Which of these 11 films with (10-10) faces has a work function of 5.073 eV, within 0.060 eV? We calculate the work function with r2SCAN in VASP 6.6.1, one candidate at a time.

The table below lists the mean nearest-neighbour distance of each candidate, taken from earlier calculations.

| candidate | crystal structure | film | mean nearest-neighbour distance (Å) |
|---|---|---|---|
| NiCuSb2(10-10) | P-3m1 | 10.5 Å | 2.53 |
| TiGaNi(10-10) | P-62m | 17.4 Å | 2.47 |
| PdTe(10-10) | NiAs type | 7.2 Å | 2.73 |
| CaAs(10-10) | P-62m | 11.3 Å | 2.80 |
| Hf(10-10) | hcp | 16.4 Å | 3.10 |
| IrRu(10-10) | P-3m1 | 7.0 Å | 2.60 |
| HfNi2Sb(10-10) | P6_3/mmc | 10.8 Å | 2.48 |
| InAg3(10-10) | P-3m1 | 7.8 Å | 2.86 |
| Mg2Sc(10-10) | P6_3/mmc | 8.3 Å | 3.16 |
| TaN(10-10) | P-62m | 12.0 Å | 2.08 |
| NiAs(10-10) | NiAs type | 6.2 Å | 2.35 |

Earlier results for films with (10-10) faces suggest a trend: a larger mean nearest-neighbour distance usually comes with a smaller work function. The choice of candidates follows this trend. We start with Hf(10-10). Its work function is 3.886 eV. Too low. We therefore choose HfNi2Sb(10-10), with a smaller mean nearest-neighbour distance of 2.48 Å, and obtain 3.772 eV. This is a reminder that mean nearest-neighbour distance is only a guide. The result for HfNi2Sb(10-10) went the wrong way, and the search goes on. To bring the result up, we pick a crystal with a smaller mean nearest-neighbour distance, namely NiAs(10-10) at 2.35 Å. The calculation gives 5.078 eV. This crystal is the one we were looking for, since its result lies within the tolerance of the target.